## A search among crystals of space group P-4m2 for a given band gap

The target is a band gap of 1.250 eV, within 0.100 eV. There are 11 crystals of space group P-4m2 to choose from. Each is calculated in turn with PBE in CP2K. The crystal structures were relaxed beforehand with another method, r2SCAN.

The table below gives the mean atomic mass of each candidate, which is already known.

```
candidate       mean atomic mass (u)
ZrTiSe4                         75.8
Pt2WMo5                        131.7
Hf3GeO8                         61.3
Cs3RbPt2Cl12                    72.2
YTaO4                           55.6
Ba3SrCa2Mo2O12                  48.2
Si3Ge                           39.2
Hf3WO8                          70.6
TiPt2Mo5                       114.7
WMo3N2                          83.3
Hf4SiGeSn2O16                   54.5
```

Among crystals of space group P-4m2, a higher mean atomic mass mostly goes with a smaller band gap. This follows from earlier results and guides the search.

For Ba3SrCa2Mo2O12, the first candidate, the calculated band gap is 2.150 eV.

The result is above the target. The next choice is Hf3WO8, with a higher mean atomic mass of 70.6 u. It gives 0.000 eV.

The last two results, on a straight line, put the target near 57.6 u in mean atomic mass. The nearest remaining candidate, YTaO4 (55.6 u), gives 2.454 eV.

A linear estimate from the last two results gives a mean atomic mass of about 63.0 u. The closest remaining candidate is Hf3GeO8, at 61.3 u. It gives 1.203 eV.

This is the crystal we were looking for. No more candidates are needed.